Calculations with rev-vdW-DF2, performed in VASP 6.6.1, are used to locate the biaxial strain in the (010) plane at which Ge2SeS (Pmn2_1) has a density of 4.86 g/cm³, within 0.01 g/cm³. Within this study, a crystal can be computed at -1.2, 0, +1.2 and +2.4 % only.

The search begins at 0 %, where the result is 4.77 g/cm³.

It is well established that stretching a crystal usually lowers its density. As the current result was too low, the setting -1.2 % was the sensible next choice, and it returned 4.87 g/cm³. The value is acceptably close to 4.86 g/cm³, and no further runs are required.